We determine the biaxial strain in the (11-20) plane at which Si3N4 (P31c) attains an effective electron mass of 0.458 mₑ to within 0.010 mₑ, using PBE in VASP 6.6.1. Calculations are available only at 0, +0.8, +1.6 and +2.4 %.

Starting from 0 %, the calculation gives 0.710 mₑ. The opening run at the edge of the range produced a value that is too high. With one side excluded, the search continues at +0.8 %, which yields 0.668 mₑ. The result moved toward the target without reaching it. A run further on, at +1.6 %, returns 0.459 mₑ. No further adjustment is required, as this result meets the tolerance.